Question: at which strain along [11-20] under uniaxial stress does the density of MoP (WC type) reach 7.179 g/cm³, within 0.007 g/cm³? We answer this with PET-OMat-S calculations in UPET 0.3.1. Runs can be done at 0, +1.2, +2.4 and +3.6 % and nowhere else. Any answer has to come from one of these settings.

At 0 %, the first calculation gives 7.271 g/cm³.

The search stands at a value that is too high. It is known that stretching a crystal usually lowers its density. Following that, the next setting is +2.4 %. It gives 7.176 g/cm³.

That is within the tolerance of the target. The search ends here.